Here's the question. At what pressure does the volume per atom of GeO2 (rutile) reach 9.53 Å³, within 0.03 Å³? We answer it with MACE-MPA-0 calculations in MACE. We can't pick any setting we like. We can run at 0, 4, 8, 12 and 16 GPa, and only there.

We start at 0 GPa. That gives 9.73 Å³.
So far the value is too high. We know that pressure lowers the volume per atom. So the next setting is 4 GPa. It gives 9.54 Å³.
9.54 Å³ at 4 GPa. That's close enough to 9.53 Å³, and we stop after two runs.